Using PBEsol in the unnamed plane-wave code, I compute the formation energy of one candidate after another among 8 crystals that contain gallium until one is at -0.4688 eV/atom to within 0.0900 eV/atom. From earlier calculations I already have the mean nearest-neighbour distance of each candidate:

| candidate | structure | mean nearest-neighbour distance (Å) |
|---|---|---|
| Sr2GaSbO6 | I4/m | 2.097 |
| Al4GaSb5 | I-4 | 2.657 |
| Ga6Se7 | P2_1/m | 2.537 |
| Ga3InAs2N2 | P3m1 | 2.162 |
| GaCu2Ag4Sn | Amm2 | 2.750 |
| LaScGa2O6 | I-42m | 2.021 |
| AlGaInSb3 | P3m1 | 2.681 |
| AlGa4InSb6 | R3 | 2.660 |

Among crystals that contain gallium, a larger mean nearest-neighbour distance has mostly gone with a higher formation energy in earlier results, so I let that guide the choice.

Starting with Sr2GaSbO6, I get a formation energy of -2.3069 eV/atom. The result is below the target, so I picked AlGa4InSb6, with a larger mean nearest-neighbour distance of 2.660 Å. Result: -0.0957 eV/atom. A straight line through the last two results puts the target at a mean nearest-neighbour distance of about 2.565 Å. Among those left, Ga6Se7 comes nearest (2.537 Å), and it gives -0.4294 eV/atom. This is within tolerance, so the search ends here after three runs.